Using PET-OMAD-S+D3(BJ) in UPET, candidates among 11 films that contain indium are calculated one by one until one has a surface energy within 0.060 J/m² of 2.107 J/m². From earlier calculations, the candidates have the mean nearest-neighbour distances shown in the table.

```
candidate         crystal structure    film  mean nearest-neighbour distance (Å)
Al3In2As4P(010)                Imm2   4.1 Å                               2.4236
In2O3(10-11)                   R-3c   4.6 Å                               2.0674
Al4InP5(11-20)                  R3m   7.8 Å                               2.3439
YScInN3(11-20)                 P3m1   8.4 Å                               2.1818
AlGaInN3(001)                  P2_1   4.9 Å                               1.8672
Al5InP6(010)                     Cm   5.9 Å                               2.3452
InCuO2(10-10)                  R-3m   5.7 Å                               1.8559
Sc2AlInN4(11-20)               P3m1   5.2 Å                               1.9686
Ga2InN3(100)                 Cmc2_1  14.9 Å                               1.9431
SrIn2P2(11-20)             P6_3/mmc   6.1 Å                               2.5896
InAs(110)               zinc blende   8.6 Å                               2.6096
```

Guide for the choice: in earlier results for films that contain indium, the surface energy is mostly lower where the mean nearest-neighbour distance is larger. First comes InAs(110). Its surface energy is 0.767 J/m². To bring the value up, Sc2AlInN4(11-20) is taken next, since its mean nearest-neighbour distance is smaller (1.9686 Å). The result is 1.957 J/m². From the last two results, a linear estimate points to a mean nearest-neighbour distance of about 1.8878 Å. Of the remaining crystals, AlGaInN3(001), at 1.8672 Å, is nearest. It gives 2.429 J/m². By a linear estimate from the last two results, the target lies at a mean nearest-neighbour distance near 1.9364 Å. Closest among the rest is Ga2InN3(100), at 1.9431 Å, which gives 2.144 J/m². Here the crystal meets the target of 2.107 J/m², and no further candidates need checking.